Which of these 13 crystals that contain selenium has an effective hole mass of 0.322 mₑ? We accept anything within 0.020 mₑ and check candidates one by one with TASK calculations in GPAW 26.7.0. We took the structures as relaxed with r2SCAN and did not relax them again. We start from what earlier calculations tell us about the band gap of each candidate:

| candidate | band gap (eV) |
|---|---|
| Be4Te3Se (P-4m2) | 3.1 |
| Mg4SeO3 (Pm-3m) | 5.8 |
| SnPb5Se3S3 (Cm) | 1.1 |
| Ca3Te2Se (P-6m2) | 2.9 |
| CaMgSe2 (C2/m) | 4.3 |
| Li2Ga2Se3S (C2) | 3.8 |
| Zn4TeSe2S (Cm) | 2.5 |
| Zn2TeSe (P3m1) | 1.8 |
| Mg4ZnSe2S3 (Imm2) | 4.5 |
| ZnCdSeS (P3m1) | 2.3 |
| Mg2ZnCd2Se2S3 (Cm) | 3.2 |
| BeCdSeS (Pmm2) | 3.0 |
| Mg2Zn2SeS3 (Pmm2) | 4.0 |

We can use a trend from earlier results: among crystals that contain selenium, the band gap and the effective hole mass mostly rise together. So when the effective hole mass should be larger, we pick a candidate whose band gap is larger.

1. We start with SnPb5Se3S3, and its effective hole mass comes out as 0.182 mₑ.
2. With the value below the target, Zn2TeSe is tried next for its larger band gap of 1.8 eV. The result is 0.329 mₑ.

That settles it: this is the crystal we were looking for, found after two runs.